### Finding the shear strain between [001] and [010] that gives Na2Be2O3 (P2_1/c) a target minimum optical phonon frequency

For Na2Be2O3 (P2_1/c), I want the shear strain between [001] and [010] that puts the minimum optical phonon frequency at 109 cm⁻¹, within 1 cm⁻¹. The runs use CHGNet 0.3.0 in the chgnet package. I could only run the calculations at 0, +1.12, +2.25 and +3.38 %.

Starting at 0 %, I get 116 cm⁻¹.

At the extreme setting used first, the computed value is too high. The remaining settings lie on a single side, and +2.25 % is taken next. It gives 109 cm⁻¹.

This falls within the tolerance, so I ended the search.